For PdSbSe (P2_13), the share of Se replaced by Te is sought at which the mean nearest-neighbour distance equals 2.662 Å within a tolerance of 0.004 Å. The calculations are done with r2SCAN in VASP. Runs are possible at 0, 25, 50, 75 and 100 %, and at no intermediate or other setting.

The first run, at 0 %, gives 2.652 Å. The first run, at the extreme setting, gave a value that was too low, which leaves only one direction open. The run at 50 % comes next and yields 2.676 Å. Drawing a straight line through the last two points puts the target near 21 %. The next run is therefore made at 25 %, the nearest available setting, and gives 2.663 Å. This lies within the tolerance of the target value, and no further runs are needed.